Aim: among 11 crystals of three elements, find one with a bulk modulus of 180.77 GPa (tolerance 7.00 GPa). Each candidate is calculated in turn with PBEsol, using the unnamed plane-wave code. From previous calculations, the volume per atom of each candidate is as follows.

\begin{tabular}{lr}
\hline
candidate & volume per atom (Å³) \\
\hline
AgBF4 (Cmcm) & 13.50 \\
YNbO4 (P2/c) & 12.02 \\
YAg2P2 (I4/mmm) & 17.86 \\
TaVN (P4/nmm) & 11.35 \\
Co2SiGe (P2\_1) & 11.23 \\
Ta4NbMo (C2/m) & 17.21 \\
GaFe6Ge2 (P-62m) & 11.86 \\
MgZnSe2 (Pmc2\_1) & 24.24 \\
SrCdSi (P-6m2) & 26.14 \\
TiMoGe2 (P4mm) & 15.20 \\
AlCuPd2 (Pmmm) & 13.48 \\
\hline
\end{tabular}

Within crystals of three elements, earlier results suggest that a larger volume per atom mostly means a lower bulk modulus. Candidates picked with that in mind. Started with YAg2P2. Its bulk modulus comes out at 105.53 GPa. Too low, so next a crystal with a smaller volume per atom: AlCuPd2 (volume per atom 13.48 Å³), which gives 177.62 GPa. Match found: this is the crystal that was looked for. Search closed.